Task: find the biaxial strain in the (100) plane at which Ag2GeS3 (Cmc2_1) has a band gap of 0.198 eV (tolerance 0.010 eV). Calculations are run with PBEsol in VASP 6.6.1. Calculations can be carried out at 0, +0.8, +1.6 and +2.4 % and at no other settings.

The first run is made at +0.8 %. Result: 0.355 eV.

Result too high. A second setting, +2.4 %, is tested to fix the direction. It gives 0.202 eV.

This is within the tolerance, and the search ends.